# Screening cadmium-doped crystals by change in volume per atom

The task: find, among 11 cadmium-doped crystals, a crystal whose change in volume per atom is 1.556 %, within 0.200 %. Each candidate gets its own MACE-MPA-0+D3(BJ) calculation in MACE. Previous calculations supply the distance to the site's neighbours for all candidates, which the table shows.

```
candidate   crystal structure                                                                defect  mean distance to neighbours (Å)
MnAlFe2                  Immm  Cd-doped, +0.75% biaxial strain in the (100) plane, cell of 32 atoms                            2.552
Sb2SeSI2               Pmn2_1                                            Cd-doped, cell of 24 atoms                            2.714
Li5CuCl6                 P3m1                                            Cd-doped, cell of 36 atoms                            2.555
In2SeS                   P3m1                                            Cd-doped, cell of 32 atoms                            2.680
TaBO4                I4_1/amd                                            Cd-doped, cell of 36 atoms                            2.154
Ga3Te2Se                 C2/m                                            Cd-doped, cell of 36 atoms                            2.719
InAlN2                   P3m1                                            Cd-doped, cell of 36 atoms                            2.252
KNa4Cl5                  R-3m                                            Cd-doped, cell of 30 atoms                            2.767
Sc3AlN4                  R-3m                                            Cd-doped, cell of 32 atoms                            2.283
Al2Ga2AsP3               Fmm2                                            Cd-doped, cell of 32 atoms                            2.538
GaInSe2                 P-3m1  Cd-doped, −1.2% biaxial strain in the (0001) plane, cell of 32 atoms                            2.674
```

Among cadmium-doped crystals, a larger distance to the site's neighbours mostly goes with a smaller change in volume per atom, according to earlier results. This guides our next pick.

For Cd-doped In2SeS, our first candidate, the change in volume per atom is 0.264 %. Since the value lies below the target, we move to a smaller distance to the site's neighbours and take Cd-doped Al2Ga2AsP3, at 2.538 Å. It yields 1.619 %. This is the crystal we are looking for, so the search stops here.